Target: a Poisson's ratio of 0.3660 for AlCdBiTe (R3m), within 0.0009. I vary the share of Al replaced by Ga and calculate with SevenNet-l3i5, using SevenNet. Only 0, 33.3, 66.7 and 100 % can be computed, so I stay with those.

I begin with 66.7 % and get 0.3530. The result is too low. With only one point I do not know which way to move, so I run 33.3 %: 0.3590.

Right direction, but not far enough. I go on to 0 %. It gives 0.3657. This is close enough to 0.3660. The search ends after three runs.